Which biaxial strain in the (001) plane gives ZrNbF6 (Fm-3m) the right mean nearest-neighbour distance

The question here is at which biaxial strain in the (001) plane the mean nearest-neighbour distance of ZrNbF6 (Fm-3m) reaches 2.0830 Å, within 0.0020 Å. We'll answer it with PBEsol calculations in VASP. We can only run it at -3, -1.5, 0, +1.5 and +3 %, so those are the settings to pick from.

Our first run is at −1.5 %, and it comes out at 2.0425 Å. So far the result is too low. The physics helps here: stretching a crystal usually moves its atoms apart. Following that, we pick +1.5 %, which comes out at 2.0768 Å. The last step helped but fell short. Going on to +3 %, we get 2.0874 Å. At this point there's nothing left to try: +1.5 % and +3 % are neighbours, 2.0830 Å lies between their results, and both are outside the tolerance. The nearer one is +3 %, giving 2.0874 Å. A linear estimate places the target at about +2.4 %.